The runs below seek the share of Zn replaced by Cd at which ZnO (wurtzite) has a volume per atom of 14.606 Å³, within 0.200 Å³. All of them were carried out with r2SCAN in the unnamed code. The settings available for runs are 0, 33.3, 66.7, 83.3 and 100 %, and each run uses exactly one of them.

The first run, at 33.3 %, gives 13.099 Å³. Being too low, this first value calls for a second run to find the direction. At 66.7 % the result is 14.575 Å³. As this lies within the tolerance of the target, the search ended at this point.